Consider 9 crystals of three elements. Using PBEsol in VASP 6.6.1, we calculate the maximum zone-centre phonon frequency without LO shift candidate by candidate until one reaches 821.9 cm⁻¹ within 30.0 cm⁻¹. The table below gives the mean atomic mass of each candidate, which is known in advance.

```
candidate  structure  mean atomic mass (u)
HfSiO4        I4_1/a                 45.10
NaHgAs        P4/nmm                 99.50
Ba3SnO         Pm-3m                109.34
InAuSb2         P3m1                138.83
TiSi3C4         Amm2                 22.52
KScO2       I4_1/amd                 29.01
PbZrO3          Amm2                 69.28
TaVC            P3m1                 81.30
InHgO         P4/mmm                110.47
```

For crystals of three elements, earlier results indicate that mean atomic mass and maximum zone-centre phonon frequency without LO shift mostly run against each other. A higher mean atomic mass tends to mean a smaller value of maximum zone-centre phonon frequency without LO shift, and we let this steer the search. Beginning with NaHgAs, we find 175.8 cm⁻¹. Since the result is too low, we choose TiSi3C4, whose mean atomic mass of 22.52 u is lower. The calculation gives 804.4 cm⁻¹. The result meets the condition, so this is the crystal sought, found after two runs.